For AlGa5PN5 (P3m1), the pressure giving a mean nearest-neighbour distance of 1.9690 Å, with a tolerance of 0.0020 Å, was searched for. The calculations were carried out at the PBEsol level using VASP. Only the settings 0, 4, 8 and 16 GPa can be used for the runs.

The first run, at 16 GPa, gave 1.9214 Å.
A value that is too low has been obtained up to this point. Since pressure usually brings the atoms closer together, the setting 8 GPa is selected next, and the result is 1.9439 Å.
According to a straight line through the last two runs, the target lies at about -0.9 GPa. The closest setting available, 0 GPa, gave 1.9702 Å.
The tolerance is met, and the search is concluded with three runs in total.